Tuning the mean nearest-neighbour distance of InAs (zinc blende) through the share of In replaced by Ga

This search targets a mean nearest-neighbour distance of 2.585 Å (within 0.010 Å) for InAs (zinc blende) by varying the share of In replaced by Ga. All runs use PBE in VASP. I could only run calculations at 0, 25, 50, 75 and 100 %, so the answer is restricted to these settings.

My first run, at 50 %, gives 2.554 Å.

The value lies below the target. With only one point I cannot tell the direction, so I try 25 % next and obtain 2.582 Å.

This matches the target of 2.585 Å within the tolerance, so I stopped the search after two runs.